Searching over the share of C replaced by Sn for a wanted mean nearest-neighbour distance of C (diamond)

The task is to find the share of C replaced by Sn at which C (diamond) has a mean nearest-neighbour distance of 1.7159 Å. A deviation of 0.0600 Å is allowed. Each run uses r2SCAN in VASP 6.6.1. Settings in between cannot be run. The allowed settings are 0, 12.5, 50, 87.5 and 100 %.

At 100 %, the first run gives 2.8427 Å. The first run sits at one end of the available settings. Its value is too high. Settings on one side remain to be tried. Next comes 87.5 %, with a result of 2.5068 Å. A linear estimate from the last two runs points to about 58 %. We take the nearest setting, 50 %. The result is 2.1873 Å. The last change helped, but not enough. We go on to 0 %, which gives 1.5429 Å. The last two runs give a linear estimate of about 13 %. The nearest available setting is 12.5 %. There we get 1.7146 Å. The tolerance is met. The search took five runs in total.

All runs just described are gathered in the table below. Read it from top to bottom to follow the order of the work.

| share replaced (%) | mean nearest-neighbour distance (Å) |
|---|---|
| 100 | 2.8427 |
| 87.5 | 2.5068 |
| 50 | 2.1873 |
| 0 | 1.5429 |
| 12.5 | 1.7146 |